# Tuning the volume per atom of Zn2TeSe (P3m1) by biaxial strain in the (11-20) plane

This section determines the biaxial strain in the (11-20) plane for which Zn2TeSe (P3m1) has a volume per atom of 24.130 Å³, with a tolerance of 0.020 Å³. The calculations were done with VASP 6.6.1 at the PBEsol+U level. Calculations are available only at the following settings: -1.5, -1, -0.5 and 0 %.

The first run, at -1.5 %, gives 24.009 Å³.
So far the value is too low. It is known that stretching a crystal usually gives it more volume. The next setting is therefore -0.5 %, which gives 24.285 Å³.
A linear estimate from the last two points puts the target near -1.06 %. The run at -1 %, the closest available setting, gives 24.144 Å³.
This is within the tolerance, and the search ends.